### A numerical search through crystals of two elements for a wanted minimum direct gap

Which of 12 crystals of two elements has a minimum direct gap of 5.5 eV, within 0.2 eV? I calculate the minimum direct gap candidate by candidate with PBE in FLEUR. All structures used here had first been relaxed with PBE+D3(BJ).

For every candidate I already have the mean atomic mass:

```json
[
  {"candidate": "CdCl2 (R-3m)", "mean atomic mass (u)": 61.1},
  {"candidate": "Sc2Te3 (R-3m)", "mean atomic mass (u)": 94.5},
  {"candidate": "AuBr (I4_1/amd)", "mean atomic mass (u)": 138.4},
  {"candidate": "MoS2 (R3m)", "mean atomic mass (u)": 53.4},
  {"candidate": "HfS2 (CdI2 type)", "mean atomic mass (u)": 80.9},
  {"candidate": "BaCl2 (P-62m)", "mean atomic mass (u)": 69.4},
  {"candidate": "HgO (Pnma)", "mean atomic mass (u)": 108.3},
  {"candidate": "MgCl2 (R-3m)", "mean atomic mass (u)": 31.7},
  {"candidate": "SnSe2 (CdI2 type)", "mean atomic mass (u)": 92.2},
  {"candidate": "GaSe (P-6m2)", "mean atomic mass (u)": 74.3},
  {"candidate": "CuI (P3m1)", "mean atomic mass (u)": 95.2},
  {"candidate": "SnSe2 (Ibam)", "mean atomic mass (u)": 92.2}
]
```

Among crystals of two elements, a higher mean atomic mass has mostly gone with a smaller minimum direct gap in earlier results. I let this guide my choice.

1. Run 1: Sc2Te3, with a minimum direct gap of 1.0 eV.
2. With the result below the target, I go to a lower mean atomic mass and calculate MgCl2 (31.7 u). It gives 5.6 eV.

That matches the target of 5.5 eV within the tolerance, and I stop after two runs.